Which of the crystals of three elements has the wanted band gap

Which of 11 crystals of three elements has a band gap of 1.127 eV, within 0.050 eV? The band gap is calculated for one candidate at a time with LDA in GPAW. Before these calculations, the structures had been relaxed with r2SCAN, which is a different method.

For every candidate, the mean atomic mass is already known. It is listed in the table below.

\begin{tabular}{lr}
\hline
candidate & mean atomic mass (u) \\
\hline
ScAgSe2 (P2\_12\_12\_1) & 78 \\
NiPdGe2 (Pmn2\_1) & 78 \\
NbMoN2 (P-3m1) & 54 \\
Li2CuSb (F-43m) & 50 \\
Cd2TeS (P4/mmm) & 96 \\
V2InC (P6\_3/mmc) & 57 \\
ScGaN2 (R-3m) & 36 \\
Mg2TaN3 (C2/m) & 45 \\
Ta3WN4 (P-6m2) & 98 \\
ZnRh2O4 (spinel) & 48 \\
MgZn4S5 (I-4) & 45 \\
\hline
\end{tabular}

The choice is guided by earlier results for crystals of three elements. In these, the crystals with a higher mean atomic mass mostly have a smaller band gap.

Starting with ScAgSe2, we obtain 0.700 eV. The value is short of the target, so a crystal with a lower mean atomic mass comes next. For V2InC, with 57 u, the result is 0.000 eV. Here the rule of thumb fails. The result for V2InC moved away from the target, so the mean atomic mass is not the whole story. We keep searching. To raise the result, we choose a lower mean atomic mass. The candidate ScGaN2 (36 u) gives 1.288 eV. To lower the result, we choose a higher mean atomic mass. The candidate Mg2TaN3 (45 u) gives 1.102 eV. The result lies within the tolerance around the target, which makes this crystal the answer to the search.